We look for the share of Sn replaced by Ge that gives Sn3N4 (P6_3/m) a band gap of 2.07 eV, within 0.08 eV. Each run is a PBEsol calculation in the unnamed plane-wave code. Runs were possible at a fixed set of settings only. These were 33.3, 66.7, 83.3 and 100 %.

The first run is at 83.3 %. It gives 1.53 eV. That is too low. One run does not show which way to go, so we try 33.3 %. It gives 0.53 eV. The value moved away from the target. The next run is at 100 %, in the other direction. The result is 2.09 eV. The target is reached, and the search ends after three runs.